Searching crystals of space group P-31m for a chosen Young's modulus

The task is to find which of 8 crystals of space group P-31m has a Young's modulus of 167 GPa, to within 2 GPa. Calculations with PET-OMat-S in UPET give the Young's modulus of one candidate at a time. Earlier calculations give the volume per atom of each candidate, as the table below lists.

```
candidate  volume per atom (Å³)
SrPd2O6                    14.3
SrAs2O6                    13.0
CdPb2Cl6                   30.1
CaRh2O6                    13.0
MnAs2O6                    11.0
SrNi2O6                    12.6
Al6Co2Ni                   13.7
SrPt2O6                    14.6
```

The search draws on a trend among crystals of space group P-31m: in earlier results, those with a larger volume per atom mostly show a lower Young's modulus. For the first candidate, SrNi2O6, the calculation gives 92 GPa. Since the value is too low, the search moves to MnAs2O6, whose volume per atom is smaller at 11.0 Å³. Its result is 168 GPa. The search therefore ends with this crystal, after two runs.